## Screening crystals that contain vanadium for a target net spin moment per atom

This search covers 12 crystals that contain vanadium. The target net spin moment per atom is 1.010 μB, within 0.020 μB. Candidates are calculated one after the other with vdW-DF-cx in SIESTA.

Table: mean nearest-neighbour distance for each candidate, from earlier calculations.

```
candidate	structure	mean nearest-neighbour distance (Å)
NbVMo2S8	P-6m2	2.4151
VSbCl	P3m1	2.5164
VAlBi	P3_112	2.8146
ScVAs2I2	Cm	2.6322
V2MnFe	P4/mmm	2.4609
VCrTe4	P2/m	2.7054
VGaAs2I2	Cm	2.5969
ScVF6	P-31m	1.9701
VAlAs2I2	Cm	2.5888
VCrO3	R3c	1.9637
VMoI6	P-31m	2.7659
HfV	CsCl type	2.8383
```

Among crystals that contain vanadium, a larger mean nearest-neighbour distance mostly goes with a larger net spin moment per atom, according to earlier results. We use this to choose the next candidate. The first candidate, VGaAs2I2, gives 0.117 μB. Below the target. Next candidate: HfV, with a larger mean nearest-neighbour distance of 2.8383 Å. Result: 1.018 μB. With 1.018 μB, HfV meets the target. The search ends after two runs.